Which of the films that contain aluminium has the wanted ionisation energy

Which of 10 films that contain aluminium comes to an ionisation energy of 6.8 eV, give or take 0.1 eV? To find out, HSE06@PBE calculations in GPAW are run for one candidate at a time. The geometries are taken from an earlier relaxation carried out with PBEsol. Earlier calculations give the band gap of each candidate, as listed in the table below.

| candidate | crystal structure | film | band gap (eV) |
|---|---|---|---|
| GaAlP2(11-20) | – | 8 Å, P at the surface | 2.01 |
| LiAlS2(11-20) | P3m1 | 9.4 Å | 3.38 |
| AlInP2(11-20) | R3m | 8.0 Å | 2.11 |
| GaAlN2(110) | P4/mmm | 10.4 Å | 1.84 |
| Al5In2N7(110) | – | 11 Å, In at the surface | 1.40 |
| Y2AlGaN4(010) | Cm | 5.2 Å | 2.18 |
| AlAgO2(11-20) | P6_3/mmc | 5.8 Å | 2.87 |
| AlB3N4(11-20) | P3m1 | 6.7 Å | 3.50 |
| Al3GaS6(010) | Cm | 5.4 Å | 2.87 |
| Al3InN4(11-20) | P3m1 | 8.0 Å | 2.52 |

Among films that contain aluminium, a larger band gap has generally gone together with a higher ionisation energy in earlier results, which helps to decide which candidate to try.

First to be calculated is Al5In2N7(110), which comes out at 5.3 eV. That is too low, so a crystal with a larger band gap is chosen next: AlAgO2(11-20), whose band gap is 2.87 eV. It gives 6.3 eV. Since the result lies below the target, the next candidate should have a larger band gap. The crystal LiAlS2(11-20), with 3.38 eV, gives 6.7 eV. This meets the target of 6.8 eV within the tolerance, so this crystal is the match, after three runs.